A search over strain along [100] under uniaxial stress for a chosen volume per atom of LaYCu2Sb4 (P4mm)

This search concerned the strain along [100] under uniaxial stress needed for LaYCu2Sb4 (P4mm) to reach a volume per atom of 23.92 Å³, within 0.02 Å³. The volume per atom was calculated with r2SCAN, using VASP 6.6.1. Runs were possible at -2.4, -1.2, 0, +1.2 and +2.4 % and at no intermediate or further settings.

The first run, at 0 %, gave 24.00 Å³. Because stretching a crystal usually gives it more volume, and the value obtained so far was too high, the appropriate next setting was -2.4 %. It gave 23.82 Å³. A linear estimate from the last two runs put the target at about -1.1 %, so the next run was made at the nearest available setting, -1.2 %. It gave 23.91 Å³. Since this fell within the tolerance, the search stopped after three runs.